Take 10 crystals that contain arsenic. We look for a longitudinal speed of sound of 3.886 km/s, with a tolerance of 0.060 km/s. We calculate one crystal after another with PBEsol in GPAW 26.7.0. We start from what earlier calculations give us. That is the mean nearest-neighbour distance of every candidate, listed below.

```
candidate	structure	mean nearest-neighbour distance (Å)
Al3SbAsP	P3m1	2.45
Y4Bi3As	Pm-3m	3.06
Zn2GeSnAs4	I-4	2.46
FeAs2	Pnnm	2.33
Al2In2As3P	Amm2	2.47
Ga2InSbAs2	I-4m2	2.55
Al3InAs4	P-43m	2.49
GaInCdSiAs4	I-4	2.45
Al8SbAs7	Pmm2	2.47
AlGa3SbAs3	Cm	2.48
```

For crystals that contain arsenic, a larger mean nearest-neighbour distance mostly goes with a lower longitudinal speed of sound. That is what earlier results show. So it guides which candidate we pick.

First up is Al2In2As3P, which gives 4.974 km/s. Above target. We go to Ga2InSbAs2, with its larger mean nearest-neighbour distance of 2.55 Å, and get 4.294 km/s. The value is above the target. Next comes a crystal with a larger mean nearest-neighbour distance: Y4Bi3As, at 3.06 Å. Its result is 3.890 km/s. This is close enough to 3.886 km/s. So this crystal is the one we wanted.